Selecting one of the films that contain titanium by its density of states near the Fermi level

Among 11 films that contain titanium, I looked for one with a density of states near the Fermi level of 1.058 states/eV per atom within 0.030 states/eV per atom, calculating the density of states near the Fermi level with PBEsol in Quantum ESPRESSO for one candidate at a time. The mean nearest-neighbour distance of every candidate is known from earlier calculations and is given in the following table.

```
candidate,crystal structure,film,mean nearest-neighbour distance (Å)
TiNbC2(10-10),R-3m,4.5 Å,2.024
Ti2Pd(100),I4/mmm,6.2 Å,2.627
TiN(001),rock salt,12.6 Å,2.056
HfTiN2(110),P4/mmm,6.6 Å,2.119
TiMoN2(11-20),P-6m2,8.5 Å,2.061
Ti4Al2CN(10-10),P-3m1,7.8 Å,2.210
TiGe2(001),Fddd,6.5 Å,2.636
Ti2NCl(10-10),P-3m1,10.5 Å,2.129
TiCuMo2(010),–,"9 Å, Cu at the surface",2.544
Ti2SiGe(100),–,"7 Å, Ti at the surface",2.477
TiTaVC3(110),I4mm,8.6 Å,2.046
```

I chose candidates using a trend seen in earlier results for films that contain titanium: those with a larger mean nearest-neighbour distance mostly also have a higher density of states near the Fermi level.

I began with Ti4Al2CN(10-10) and found a density of states near the Fermi level of 0.727 states/eV per atom. That is too low. Moving to a larger mean nearest-neighbour distance, I calculated Ti2SiGe(100), whose mean nearest-neighbour distance is 2.477 Å, and found 0.712 states/eV per atom. For Ti2SiGe(100) the value moved away from the target rather than toward it. The mean nearest-neighbour distance therefore does not account for everything, but I kept using it as a guide. With the result too low, I selected TiGe2(001), which has a larger mean nearest-neighbour distance of 2.636 Å. It yielded 1.052 states/eV per atom. I find that TiGe2(001) satisfies the target with 1.052 states/eV per atom, reached after three runs in total.